This memo describes a search among 10 films that contain zinc for a crystal whose ionisation energy is 6.033 eV, within 0.030 eV. Each candidate is calculated in turn with PBE in Quantum ESPRESSO.

For each candidate, the band gap has been calculated before. These values are collected in the table below.

```
candidate           crystal structure    film  band gap (eV)
Zn4CdSe5(100)                   I-4m2   4.1 Å           2.10
Mg4ZnS5(100)                     C2/m  21.2 Å           1.36
ZnSiN2(010)                    Pna2_1  12.6 Å           2.45
ZnTe(110)                 zinc blende  19.7 Å           1.42
Zn4BeSe5(100)                   I-4m2   7.9 Å           2.00
MgZnSe2(11-20)                    R3m   6.2 Å           2.24
Zn3TeSeS(11-20)                  P3m1   8.2 Å           1.77
ZnGeN2(11-20)                     R3m   4.8 Å           0.58
Mg2Zn2HgTe5(11-20)                R3m   9.1 Å           1.50
ZnCdO2(010)                    Pmc2_1  12.1 Å           0.48
```

Earlier results for films that contain zinc show that those with a larger band gap mostly have a higher ionisation energy. This guides the choice of candidates. We start with ZnCdO2(010), which gives 5.519 eV. Since the value is too low, the next choice is Mg2Zn2HgTe5(11-20), with a larger band gap of 1.50 eV. The result is 5.405 eV. For Mg2Zn2HgTe5(11-20), the value moved away from the target rather than toward it. The band gap is therefore not all that counts, and the search goes on. Since the value is too low, the next choice is ZnSiN2(010), with a larger band gap of 2.45 eV. The result is 6.037 eV. This is the crystal the search was looking for.